## Screening crystals of space group I-42d that contain carbon by elastic constant C13

An elastic constant C13 of 95 GPa is wanted, within 3 GPa. The candidates are 9 crystals of space group I-42d that contain carbon. Each is calculated in turn, with MACE-MPA-0 in MACE 0.3.16.

Earlier calculations give the following values of mean nearest-neighbour distance for the candidates.

| candidate | mean nearest-neighbour distance (Å) |
|---|---|
| WSiC2 | 1.9343 |
| B2SeC | 1.7947 |
| Si2SnC | 2.1165 |
| B2TeC | 1.8718 |
| Al2CO | 1.9398 |
| B2CS | 1.7538 |
| Al2CS | 2.0579 |
| Si2GeC | 2.0528 |
| Al2TeC | 2.1825 |

Among crystals of space group I-42d that contain carbon, a larger mean nearest-neighbour distance has mostly been found together with a lower elastic constant C13. The choice of candidates is guided by this. First, Al2CO is calculated. The result is 112 GPa. Too high a value is found. Next comes Si2GeC, whose mean nearest-neighbour distance is larger, at 2.0528 Å. The result is 97 GPa. The target of 95 GPa is met by this crystal. The search stops here.